## ZnS (wurtzite): uniaxial strain along z for a specified band gap

Goal: a band gap of 1.95 eV for ZnS (wurtzite), within 0.01 eV, set by uniaxial strain along z. All runs are PBE calculations in the unnamed plane-wave code. The available settings are limited to 0, +0.6, +1.2, +1.8, +2.4 and +3 %. No other values can be run.

The first run, at 0 %, gives 2.08 eV. The first run already used a setting at the end of the range, and its value came out too high. That leaves only the settings on one side of it, so the next run uses +1.8 %. It gives 1.95 eV. The target is met within the tolerance, which ends the search.